For SiS2 (CdI2 type), we seek the biaxial strain in the (0001) plane that yields a volume per atom of 17.694 Å³ to within 0.070 Å³, by means of LDA calculations in ABINIT. No settings other than -1.5, 0, +1.5 and +3 % were included in the calculations.

Starting at +3 %, we obtain 18.171 Å³. The result to date is too high. It is established that stretching a crystal usually gives it more volume, so the search continues with +1.5 %, for which a value of 17.825 Å³ is obtained.

Although the last step approached the target, it fell short, so a run further on, at 0 %, is made. This yields 17.457 Å³. The search terminates without success. The settings 0 % and +1.5 %, which are neighbours in the available range, bracket 17.694 Å³ without either meeting the tolerance. Of these, +1.5 % comes closest, with 17.825 Å³, and linear interpolation suggests approximately +1.0 %.